The task: find the biaxial strain in the (10-10) plane at which ZnCO3 (R-3c) has a mean nearest-neighbour distance of 1.4533 Å, give or take 0.0009 Å. Each trial is a PBE calculation run in Quantum ESPRESSO 7.5. The available settings are limited to -3, -2, -1 and 0 %.

We start at 0 %. The result is 1.4655 Å. With the result too high, we use a piece of physics: stretching a crystal usually moves its atoms apart. That puts the next setting at −1 %, and the calculation gives 1.4589 Å. From the last two results, a straight line suggests about −1.8 %. So we try −2 %, the nearest available setting. The result is 1.4531 Å. This meets the target of 1.4533 Å within the tolerance, which took three runs in all.